Calculations with PBEsol in VASP were made to find at which pressure the minimum direct gap of HfSn3O8 (Cmmm) would come to 1.18 eV, with a tolerance of 0.01 eV. Calculations could be performed at 0, 1.5, 3 and 4.5 GPa, and at these settings alone.

At 0 GPa, the first calculation yielded 1.02 eV.

A value that was too low came from the first run, which had used the outermost setting. This left settings on a single side, and the run with 3 GPa that came next gave 1.13 eV.

A linear estimate from the last two runs placed the target near 4.4 GPa. The run was made at the nearest available setting, 4.5 GPa, and gave 1.18 eV.

With this value inside the tolerance, the search was complete after three runs.